Among 12 crystals of space group P-4m2, we are looking for one with a maximum zone-centre phonon frequency without LO shift of 184.4 cm⁻¹, within 20.0 cm⁻¹. We compute the maximum zone-centre phonon frequency without LO shift for one crystal after another, using PBE in VASP 6.6.1.

Here is the bulk modulus for each candidate, known from earlier calculations:

```
candidate   bulk modulus (GPa)
Hg4Te3S                     37
Al2SbAs                     57
SiGe3                       67
ZnCuO2                     127
Hg2TeSe                     38
In2SbAs                     42
AlBP2                      110
Ga2SbAs                     51
CdZnS2                      61
Si3Ge                       82
Na2LiInP2                   38
Al2Ga3InN6                 168
```

Earlier results for crystals of space group P-4m2 show that those with a higher bulk modulus mostly have a higher maximum zone-centre phonon frequency without LO shift, and we use this to guide the choice. The first candidate is CdZnS2, which gives 292.2 cm⁻¹. The result exceeds the target. The next choice, Hg4Te3S, has a lower bulk modulus of 37 GPa and gives 195.6 cm⁻¹. This result is close enough to 184.4 cm⁻¹, which makes it the crystal we were after.